I searched for the strain along [010] under uniaxial stress at which the band gap of AlGa2N3 (Imm2) comes to 2.425 eV, with a tolerance of 0.010 eV, running PBEsol in SIESTA 5.4.2. My runs are limited to -1, 0, +1 and +2 %, with nothing in between.

At +2 % the first calculation gives 2.403 eV.
A run at one limit of the range gave a value that is too low. The search can only move inward from there. Next comes 0 %, with a result of 2.509 eV.
The results at 0 % and +2 % are on either side of the target, so I picked +1 % in between and got 2.456 eV.
Between the neighbouring settings +1 % and +2 %, the result crosses 2.425 eV, yet both miss the tolerance. The best I have is +2 %, at 2.403 eV. If you draw a straight line between the two, it reaches 2.425 eV at about +1.6 %.